The target is an effective electron mass of 0.052 mₑ, with a tolerance of 0.010 mₑ, and the candidates are 10 crystals that contain cadmium. Their effective electron mass is calculated individually with WC in GPAW 26.7.0. The crystal structures had previously been relaxed with PBE. Earlier calculations provide the band gap for all candidates. These values are collected below.

```
candidate,structure,band gap (eV)
MgCd5Se3S3,P3m1,0.7
Cd2PbSe2S,Imm2,1.5
MgCd2Se2S,Imm2,1.0
Sc2GaInCd2O8,C2/m,1.7
TiTl2CdTe4,I-42m,0.9
Cd6Te5S,Cm,0.3
CdZnS2,P3m1,1.1
ZnCdTe2,R3m,0.5
CdPbS2,P3m1,1.1
ZnCd4HgS6,Cm,0.7
```

The selection relies on a trend found earlier for crystals that contain cadmium: a larger band gap mostly accompanies a larger effective electron mass.

Starting with Cd2PbSe2S, one obtains 0.367 mₑ.

The result exceeds the target. The next candidate is therefore ZnCdTe2, whose band gap is smaller at 0.5 eV. Its result is 0.052 mₑ.

Since this crystal matches the target of 0.052 mₑ, the search concludes with it.